### Finding the biaxial strain in the (010) plane that gives Ba2ScNbO6 (Amm2) the wanted band gap

To find the biaxial strain in the (010) plane that brings the band gap of Ba2ScNbO6 (Amm2) to 0.895 eV, within a tolerance of 0.020 eV, a sequence of WC calculations was run with SIESTA 5.4.2. The crystal structures used here had previously been relaxed with PBEsol. Only the settings -4.5, -3, -1.5 and 0 % are accessible to the calculations, which restricts the comparison to these points.

At 0 %, the initial calculation yields 1.335 eV. A value that is too high at the very end of the range leaves only the settings on one side to be tried, and the search accordingly moved to -3 %, where the result was 1.043 eV. On a linear estimate the target lies at about -4.5 %, and at -4.5 %, the nearest setting available, one obtains 0.883 eV. This lies within the tolerance, and the search ended there.